One candidate at a time, calculations with r2SCAN in VASP determine the effective electron mass until one of 11 crystals that contain indium gives 0.41 mₑ within 0.02 mₑ. A separate method, PBEsol, supplies the relaxed crystal structures used here.

Each candidate already has a calculated band gap from earlier work, listed here:

```
candidate,band gap (eV)
GaInO3 (P6_3/mmc),2.2
Na2ScInF6 (Fm-3m),2.7
ScInO3 (R3c),3.5
Al2GaInSb4 (Cm),0.8
Lu2GaInO6 (R3),3.2
Ga3In2As3P2 (Imm2),0.8
Al6InSb5As2 (Imm2),1.1
GaIn2BN4 (Pm),1.1
ScGa2InO6 (P3m1),2.6
AlGaInN3 (P3m1),1.1
ScAlInN3 (P2_1),2.9
```

For crystals that contain indium, earlier results link a larger band gap to a larger effective electron mass in most cases. The choice of the next candidate follows this trend.

1. The first result, for Al2GaInSb4, is 0.07 mₑ.
2. Since the value lies below the target, the search picks ScGa2InO6, whose band gap of 2.6 eV is larger. It gives 0.27 mₑ.
3. That is too low, so the next candidate has a larger band gap: Lu2GaInO6, with a band gap of 3.2 eV. It gives 0.32 mₑ.
4. The value is too low, so ScInO3, with a larger band gap of 3.5 eV, comes next and gives 0.40 mₑ.

The crystal therefore fits the target, which ends the search.